### Selecting a crystal by its ionisation energy from among films with (100) faces

The task is to find, among 13 films with (100) faces, a crystal with an ionisation energy of 6.02 eV, within 0.10 eV. Candidates are calculated one after another with HSE06 in the unnamed code. The crystal structures had been relaxed with PBEsol before these calculations.

Earlier calculations give the band gap for each candidate, as shown below.

```
candidate           crystal structure                     film  band gap (eV)
CdCu2SiTe4(100)                 I-42m                   12.2 Å          1.025
Sr2SO3(100)                         –   10 Å, S at the surface          3.249
BaCu2PbO3(100)                      –  13 Å, Pb at the surface          1.980
KLaHf2O6(100)                   I-42m                   11.4 Å          5.272
BaSrCu2O3(100)                      –  13 Å, Sr at the surface          3.165
Sr2SeO3(100)                        –  10 Å, Se at the surface          2.655
Cs3Rb3IBr2Cl3(100)               Cmm2                    8.7 Å          4.668
AlIn2Sb2As(100)                  Imm2                    6.6 Å          0.650
YSc2InN4(100)                   I-4m2                   11.6 Å          1.959
NbAlO4(100)                      P2_1                    4.9 Å          4.530
Sc4AlN5(100)                     I4/m                   13.9 Å          1.520
Mg2SiSnN4(100)                    I-4                   11.8 Å          0.580
ZnBeGeSnP4(100)                   I-4                   13.5 Å          0.503
```

In earlier results for films with (100) faces, the band gap and the ionisation energy mostly rise together: a larger band gap goes with a higher ionisation energy. This is used to select the next candidate.

1. The first candidate is KLaHf2O6(100), and its ionisation energy comes out as 6.86 eV.
2. The result exceeds the target. The next candidate therefore has a smaller band gap: NbAlO4(100) (4.530 eV), which gives 8.72 eV.
3. The result for NbAlO4(100) moved away from the target, against the rule of thumb, so the band gap is not all that counts. The search continues. Since the value lies above the target, AlIn2Sb2As(100) follows, with its smaller band gap of 0.650 eV. It yields 5.06 eV.
4. According to a straight line through the last two points, the target lies at a band gap of about 1.668 eV. The remaining candidate closest to this is Sc4AlN5(100) (1.520 eV), giving 4.20 eV.
5. Against expectation, the result for Sc4AlN5(100) is further from the target than before. Other factors besides the band gap must play a role. We continue. Since the value lies below the target, Sr2SO3(100) follows, with its larger band gap of 3.249 eV. It yields 5.95 eV.

This agrees with the target of 6.02 eV within the tolerance, which identifies the crystal sought after five runs.